A crystal with a maximum zone-centre phonon frequency without LO shift of 452.19 cm⁻¹, within a tolerance of 5.00 cm⁻¹, is sought among 9 crystals of space group C2/m that contain selenium. Calculations are performed one crystal at a time, with PET-MAD-S 1.6+D3(BJ) in UPET 0.3.1. For guidance, the mean atomic mass of every candidate, known in advance, is tabulated below.

| candidate | mean atomic mass (u) |
|---|---|
| GaSe | 74 |
| HfPtSe4 | 115 |
| Hf4TiSe10 | 103 |
| GeSeS | 61 |
| InSe | 97 |
| Bi6Te3Se4S2 | 134 |
| AlSe | 53 |
| ZrSeS | 67 |
| Sb2Te2Se | 116 |

The choice of candidates is guided by earlier results for crystals of space group C2/m that contain selenium, in which a higher mean atomic mass mostly goes with a lower maximum zone-centre phonon frequency without LO shift. Hf4TiSe10 was calculated first and yielded 270.51 cm⁻¹. To bring the value up, the next pick had a lower mean atomic mass. It was GeSeS, whose mean atomic mass was 61 u, and the result was 358.24 cm⁻¹. Being below the target, the result points to a lower mean atomic mass. For AlSe (mean atomic mass 53 u), the calculation gave 452.46 cm⁻¹. The value falls within the tolerance, so the search was stopped at this crystal.